Which share of Nb replaced by V gives TaNbN2 (P31m) a density of states near the Fermi level of 0.17 states/eV per atom, within 0.01 states/eV per atom? Runs with PBE in VASP settle it. The available settings are 0, 33.3, 66.7 and 100 %, and no others can be run.

The search starts at 100 %, with a result of 0.22 states/eV per atom. Starting at the extreme setting left a value that is too high. Every remaining setting lies on one side. The next run uses 33.3 % and gives 0.17 states/eV per atom. This meets the target of 0.17 states/eV per atom within the tolerance, and the search ends after two runs.